**A wanted surface energy among films that contain magnesium: search notes**

Among 11 films that contain magnesium, I want the one whose surface energy comes to 2.902 J/m² within 0.080 J/m². The surface energy is calculated with r2SCAN in VASP 6.6.1, candidate by candidate. From earlier calculations I already have the mean nearest-neighbour distance of each candidate:

```
candidate,crystal structure,film,mean nearest-neighbour distance (Å)
Mg4PBr5(10-10),P-62m,13.6 Å,2.540
Mg2Ge(111),antifluorite,11.0 Å,2.716
NaMgF3(001),Pnma,10.7 Å,2.010
Mg2Sc(10-10),P6_3/mmc,11.1 Å,3.161
MgO(110),rock salt,14.9 Å,2.055
MgF2(101),rutile,10.3 Å,1.943
MgS(11-20),wurtzite,14.1 Å,2.409
MgZn2CdO4(010),Amm2,4.0 Å,1.940
MgZnSeS(11-20),R3m,8.1 Å,2.358
MgBe2As2(11-20),P-3m1,7.5 Å,2.320
MgAl2C2(10-11),P-3m1,10.5 Å,2.072
```

In earlier results for films that contain magnesium, mean nearest-neighbour distances and surface energies mostly move in opposite directions, a larger mean nearest-neighbour distance with a lower surface energy. That guides which candidate I try.

For NaMgF3(001), the first candidate, the surface energy is 0.803 J/m². That is below the target. I move to a smaller mean nearest-neighbour distance and take MgZn2CdO4(010) (1.940 Å), which gives 2.853 J/m². That is the one. I stop here.